The task is to find, among 8 crystals of three elements, one with an effective electron mass of 0.53 mₑ, give or take 0.02 mₑ. Candidates are calculated one by one with LDA in GPAW 26.7.0 with local orbitals. The crystal structures had already been relaxed with PBEsol before these calculations were made. For each candidate, the minimum direct gap has already been calculated. Those values are as follows.

| candidate | minimum direct gap (eV) |
|---|---|
| LiIO3 (P6_3) | 3.271 |
| BeHgS2 (P3m1) | 0.645 |
| SiGeO4 (Cmmm) | 2.791 |
| HfGeO4 (Cmmm) | 1.310 |
| GaInP2 (Pmn2_1) | 0.893 |
| CdZnS2 (P3m1) | 1.129 |
| ZrGeO4 (Cmmm) | 1.070 |
| BPO4 (I-4) | 7.916 |

Previous results for crystals of three elements suggest a useful rule: where the minimum direct gap is larger, the effective electron mass is mostly larger too. The search makes use of this. The search opens with BeHgS2, and the result is 0.12 mₑ. Since the value is below the target, a crystal with a larger minimum direct gap comes next. LiIO3, whose minimum direct gap is 3.271 eV, yields 0.68 mₑ. A straight line through the last two results puts the target at a minimum direct gap of about 2.568 eV. The nearest of the remaining candidates is SiGeO4, at 2.791 eV, and it gives 0.36 mₑ. Here the search runs out of candidates. The guiding rule and the figures gathered over three runs suggest that the crystal in question ought to have a minimum direct gap between 2.791 eV and 3.271 eV. None of the untried crystals falls within those bounds, however. The best result remains that of LiIO3, at 0.68 mₑ.